Among 12 crystals of two elements, we want the one whose electronic permittivity lies within 0.30 of 4.22. We calculate the electronic permittivity for one candidate at a time with r2SCAN, using the unnamed code.

From earlier calculations, the band gap of each candidate is already known:

| candidate | band gap (eV) |
|---|---|
| ZnF2 (rutile) | 4.3 |
| LiI (rock salt) | 5.0 |
| GaP (wurtzite) | 1.7 |
| CdF2 (P4_2/mnm) | 3.6 |
| CaF2 (fluorite) | 8.0 |
| Ta2O5 (I4/mmm) | 2.1 |
| SrCl2 (Pnnm) | 6.1 |
| AlP (wurtzite) | 2.3 |
| GeO2 (P6_222) | 4.0 |
| Lu2O3 (P-3m1) | 4.5 |
| MgS (rock salt) | 3.5 |
| CdP2 (Pna2_1) | 1.6 |

In earlier results for crystals of two elements, candidates with a larger band gap mostly showed a lower electronic permittivity. That trend guides the selection here.

1. The calculation for GaP, our first candidate, returns 9.19.
2. Too high. We move to a crystal with a larger band gap, namely LiI (5.0 eV), which gives 3.81.
3. A straight line through the last two results suggests a band gap near 4.7 eV. Lu2O3, at 4.5 eV, is the nearest remaining candidate and yields 4.23.

This is close enough to the target, and the search among the candidates ends here after three runs.